To find the strain along [100] under uniaxial stress that gives Zn4Cu (C2/m) a mean nearest-neighbour distance of 2.611 Å (within 0.001 Å), I ran GPAW with PBE at several settings. We can only run it at 0, +1, +2 and +3 %.

I started at +1 %. That gave 2.617 Å.

The value is too high. From physics, stretching a crystal usually moves its atoms apart. So the next run uses 0 %. The result is 2.611 Å. So 0 % does it, with 2.611 Å. In total I needed two runs.